## A target net spin moment per atom among crystals of space group P4/mmm that contain nickel

This record follows a search through 9 crystals of space group P4/mmm that contain nickel for a net spin moment per atom of 1.97 μB, within 0.06 μB. Each candidate is calculated in turn with LDA, using CP2K 2026.2. The atomic positions and cell shapes were taken from a prior relaxation with PBEsol. Earlier calculations provide the density of states near the Fermi level for all candidates. They are collected here.

| candidate | DOS within 0.2 eV of the Fermi level (states/eV per atom) |
|---|---|
| La2NiGeO6 | 0.13 |
| La2NiSiO6 | 0.16 |
| MnFeNi6 | 0.71 |
| Y2NiSnO6 | 0.20 |
| La2NiSnO6 | 0.15 |
| Fe2CoNi | 1.16 |
| MnNi3N | 0.99 |
| Na5NiSN2 | 0.53 |
| FeNi | 0.61 |

We rely on a trend seen in earlier results for crystals of space group P4/mmm that contain nickel. Those with a higher density of states near the Fermi level mostly have a larger net spin moment per atom.

Starting with La2NiSnO6, we obtain 0.07 μB. Too low. Moving to a higher density of states near the Fermi level, the search takes Fe2CoNi, at 1.16 states/eV per atom, which returns 1.99 μB. This crystal meets the target of 1.97 μB, and the search stops after two runs.